## Matching of a target formation energy within a set of crystals that contain sodium

Among 13 crystals that contain sodium, the one with a formation energy of -2.14 eV/atom, within 0.09 eV/atom, is sought. The formation energy is calculated for one candidate at a time with PBE in VASP 6.6.1. The following table lists the mean nearest-neighbour distance of the candidates as determined in earlier calculations.

```
candidate    structure  mean nearest-neighbour distance (Å)
NaO           P6_3/mmc                               2.3430
NaCuBr2         P4/mmm                               2.8369
NaCrO2            R-3m                               2.1197
Na6BiN           P-6m2                               2.7307
NaLiVO2             Cm                               2.0756
K5NaS3           P-62m                               2.9804
Na4SeO5            P-1                               1.9980
Na2TiMoO6         Pmm2                               1.9435
NaCl       zinc blende                               2.7033
Na4Tl2SeC         R-3m                               2.8860
Na4SnO4            P-1                               2.1539
KNaBi2O6            R3                               2.2176
NaAg             Fd-3m                               3.0493
```

In earlier results for crystals that contain sodium, the mean nearest-neighbour distance and the formation energy mostly increase together. This relation, limited to crystals that contain sodium, served as a guide in the search.

The first candidate is Na4Tl2SeC, for which a formation energy of 0.19 eV/atom is obtained. With the result above the target, Na2TiMoO6 is selected next for its smaller mean nearest-neighbour distance of 1.9435 Å. This yields -2.29 eV/atom. Based on a straight line through the last two values, the target lies at a mean nearest-neighbour distance of approximately 2.0005 Å. The closest candidate not yet calculated is Na4SeO5, at 1.9980 Å, and its result is -1.32 eV/atom. The search was concluded without a match. The mean nearest-neighbour distance required to reach -2.14 eV/atom was estimated from the preceding results and the guiding rule to lie between 1.9435 Å and 1.9980 Å, but none of the untried candidates has a value in that range. The nearest value, -2.29 eV/atom, was found for Na2TiMoO6.